Search among sheets that contain molybdenum for a target ionisation energy

Among 9 sheets that contain molybdenum, one with an ionisation energy of 5.1 eV, within 0.1 eV, is sought. The ionisation energy is calculated for one candidate after another with rev-vdW-DF2 in VASP 6.6.1. The candidates are listed below together with their mean nearest-neighbour distance, taken from earlier calculations.

```
candidate	form	mean nearest-neighbour distance (Å)
WMoSe4	2 layers	2.54
CdMoTeO6	2 layers	1.88
MoS2	5 layers	2.41
MoCl3	single layer	2.40
WMoBr4O4	2 layers	2.06
MoTe2	2 layers	2.73
W2MoSe2S4	single layer	2.44
MoSeS	single layer	2.45
WMoTe2Se2	2 layers	2.60
```

Among sheets that contain molybdenum, a lower ionisation energy is mostly seen where the mean nearest-neighbour distance is larger, according to earlier results. This guides the selection.

MoS2 is calculated first and yields 5.6 eV. The value lies above the target. The next candidate, WMoSe4, has a larger mean nearest-neighbour distance (2.54 Å) and yields 5.3 eV. With a straight line through the last two results, the target is placed at a mean nearest-neighbour distance of about 2.63 Å. Of the candidates left, WMoTe2Se2 is nearest, at 2.60 Å, and the result is 5.1 eV. The target value of 5.1 eV is reached with this crystal, after three runs in total.